**Which of the films that contain antimony has the wanted surface energy?**

The goal is a surface energy of 0.396 J/m², within 0.010 J/m². The candidates are 11 films that contain antimony. We calculate them one after the other with LDA, using CP2K. The table below shows the mean nearest-neighbour distance for each candidate. These values come from earlier calculations.

```json
[
  {"candidate": "NiCuSb2(10-10)", "crystal structure": "P-3m1", "film": "14.0 Å", "mean nearest-neighbour distance (Å)": 2.510},
  {"candidate": "GeSb2Te4(10-11)", "crystal structure": "R-3m", "film": "3.8 Å", "mean nearest-neighbour distance (Å)": 2.879},
  {"candidate": "AlGaSbAs(11-20)", "crystal structure": "R3m", "film": "4.1 Å", "mean nearest-neighbour distance (Å)": 2.437},
  {"candidate": "GaSb(110)", "crystal structure": "zinc blende", "film": "8.6 Å", "mean nearest-neighbour distance (Å)": 2.612},
  {"candidate": "AlGaSbP(11-20)", "crystal structure": "R3m", "film": "8.2 Å", "mean nearest-neighbour distance (Å)": 2.406},
  {"candidate": "GeSb(001)", "crystal structure": "rock salt", "film": "14.3 Å", "mean nearest-neighbour distance (Å)": 2.754},
  {"candidate": "Ga2BSb2As(100)", "crystal structure": "Imm2", "film": "5.9 Å", "mean nearest-neighbour distance (Å)": 2.261},
  {"candidate": "HgGeSb2(11-20)", "crystal structure": "R3m", "film": "9.0 Å", "mean nearest-neighbour distance (Å)": 2.633},
  {"candidate": "GeSb2Te2Se2(10-11)", "crystal structure": "R-3m", "film": "10.6 Å", "mean nearest-neighbour distance (Å)": 2.705},
  {"candidate": "GaInSb2(11-20)", "crystal structure": "P3m1", "film": "4.5 Å", "mean nearest-neighbour distance (Å)": 2.623},
  {"candidate": "GaInSbN(11-20)", "crystal structure": "R3m", "film": "5.8 Å", "mean nearest-neighbour distance (Å)": 2.123}
]
```

Among films that contain antimony, the surface energy is mostly lower where the mean nearest-neighbour distance is larger. This is known from earlier results. We choose candidates with it in mind. Candidate 1 is Ga2BSb2As(100). We get a surface energy of 0.680 J/m². This is too high. So we pick a crystal with a larger mean nearest-neighbour distance: GeSb2Te2Se2(10-11), with 2.705 Å. It gives 0.397 J/m². The search ends here, after two runs. This is the crystal we looked for.